**Setting the transverse strain of La2MgTiO6 (P2_1/c) by adjusting the strain along [100] under uniaxial stress**

At what strain along [100] under uniaxial stress does La2MgTiO6 (P2_1/c) reach a transverse strain of −0.50 %, to within 0.05 %? Calculations with PBEsol in VASP 6.6.1 answer this. The set of possible runs is fixed: -1.6, -0.8, +0.8 and +1.6 %.

The first run, at −0.8 %, gives 0.27 %. The current value is too high. It is known that a crystal that is stretched in one direction usually shrinks across it, so +0.8 % is the sensible next step. The run at +0.8 % gives −0.26 %. Drawing a straight line through the last two results puts the target at roughly +1.52 %. We therefore run at +1.6 %, the closest setting available, and get −0.51 %. That is close enough to the target of −0.50 %, and the search stops after three runs.